The task is to determine the biaxial strain in the (001) plane at which the density of Zn8Te3Se3S2 (Pm) reaches 5.259 g/cm³, within 0.010 g/cm³. This is addressed by calculations with Stillinger-Weber in LAMMPS. Only the following settings can be evaluated: -4.5, -3, -1.5 and 0 %.

The first run, at 0 %, gives 5.166 g/cm³.

The value so far is too low. Since stretching a crystal usually lowers its density, the next run uses -1.5 %, which gives 5.252 g/cm³. This meets the target: at -1.5 %, the value is 5.252 g/cm³. In total, two runs were required.